Task: find the strain along [001] under uniaxial stress at which the volume per atom of Ti3CoPd2Ge3 (Amm2) reaches 14.77 Å³, within 0.01 Å³. Each run calculates the volume per atom with PET-MAD-S 1.6 in UPET 0.3.1. Calculations can be run at -2, -1, 0, +1 and +2 % and at no other settings.

Starting at 0 %, the result is 14.84 Å³. The current value is too high. Since stretching a crystal usually gives it more volume, the next run uses -2 %, which gives 14.75 Å³. Since the results at -2 % and 0 % bracket the target, -1 % is tried next and gives 14.80 Å³. Between -2 % and -1 %, two neighbouring settings, the result passes 14.77 Å³ without either run falling within the tolerance. The best available setting is -2 %, with 14.75 Å³, and a linear estimate puts the target at about -1.6 %.